Target: a bulk modulus of 54.6 GPa, within 8.0 GPa, among 10 crystals with the cubic Laves structure. Each candidate is calculated in turn with PBEsol in VASP 6.6.1.

The candidates and their mean nearest-neighbour distance, taken from earlier calculations:

| candidate | mean nearest-neighbour distance (Å) |
|---|---|
| NaAs2 | 2.98 |
| NaSb2 | 3.33 |
| ScFe2 | 2.56 |
| ZrMo2 | 2.82 |
| SrPt2 | 2.90 |
| TiMo2 | 2.74 |
| V2W | 2.59 |
| HfIr2 | 2.74 |
| HfMo2 | 2.80 |
| CaPd2 | 2.84 |

Earlier results for crystals with the cubic Laves structure show that those with a larger mean nearest-neighbour distance mostly have a lower bulk modulus. This was used to guide the choice.

The search starts with ScFe2, for which a bulk modulus of 155.2 GPa is obtained.

Above target, so the next candidate has a larger mean nearest-neighbour distance: CaPd2 at 2.84 Å, giving 109.3 GPa.

Since the last value exceeds the target, a candidate with a larger mean nearest-neighbour distance is chosen. NaAs2 (2.98 Å) gives 55.6 GPa.

This crystal matches the target, so the search is stopped. Total: three runs.